We looked for a crystal among 14 films with (110) faces whose ionisation energy is 4.589 eV, within 0.100 eV, calculating one candidate at a time using r2SCAN+rVV10 in VASP. The crystal structures were relaxed beforehand with PBE, a different method from the one used for the values here.

For reference, here is the band gap of every candidate, taken from previous calculations.

| candidate | crystal structure | film | band gap (eV) |
|---|---|---|---|
| GeSn(110) | zinc blende | 4.4 Å, H-capped | 1.691 |
| Sn(110) | diamond | 11.7 Å, H-capped | 0.375 |
| AlAs(110) | zinc blende | 12.2 Å | 1.326 |
| HfO2(110) | I4_1/amd | 7.1 Å | 3.844 |
| BP(110) | – | 11 Å, P at the surface | 0.504 |
| Y2Sc2InN5(110) | I4/mmm | 4.7 Å | 0.615 |
| TiC(110) | zinc blende | 11.7 Å | 0.326 |
| YScN2(110) | P4/mmm | 7.1 Å | 0.538 |
| NbN(110) | I4_1md | 7.2 Å | 0.202 |
| AlHO2(110) | Pnma | 6.9 Å | 3.725 |
| ScN(110) | rock salt | 16.0 Å | 0.408 |
| In2Se3(110) | Imm2 | 7.7 Å | 1.812 |
| InN(110) | zinc blende | 14.3 Å | 0.402 |
| BaTe(110) | rock salt | 12.5 Å | 1.515 |

The choice is guided by earlier results for films with (110) faces. In these, crystals with a larger band gap mostly also have a higher ionisation energy.

A first calculation for BP(110) yields an ionisation energy of 5.793 eV. That is too high, so a crystal with a smaller band gap comes next: NbN(110), with a band gap of 0.202 eV. It gives 2.867 eV. A straight line through the last two results puts the target at a band gap of about 0.380 eV. Of the crystals left, Sn(110) comes nearest (0.375 eV), and it gives 4.651 eV. That matches the target of 4.589 eV, and the search ends with this crystal.